Goal: the biaxial strain in the (11-20) plane at which the Fermi velocity of Ru (hcp) reaches 6.61 ×10⁵ m/s, within 0.01 ×10⁵ m/s. Calculations with WC in SIESTA answer this. Only the settings -3.6, -2.4, -1.2 and 0 % are available for runs.

Starting at 0 % gives 6.48 ×10⁵ m/s.

Result of the first run: too low, at the end of the range of settings. The search therefore continues on the one remaining side, with -1.2 %, which gives 6.61 ×10⁵ m/s.

This is close enough to the target, and the search ends after two runs.